At what strain along [001] under uniaxial stress does the uniaxial stress of Nb2O5 (Pmmn) come to −5.662 GPa, within 0.500 GPa? To find out, we ran PBEsol calculations in the unnamed code at several settings. Runs are only possible at the following settings: -2, -1, +1 and +2 %.

Starting from +1 %, the result is 2.012 GPa. Our current value is too high. Physics points the way here: more stretching needs more tensile stress. Following that, we moved to −2 % and obtained −5.547 GPa. With that, the result sits within the tolerance of the target, and the search closes after two runs.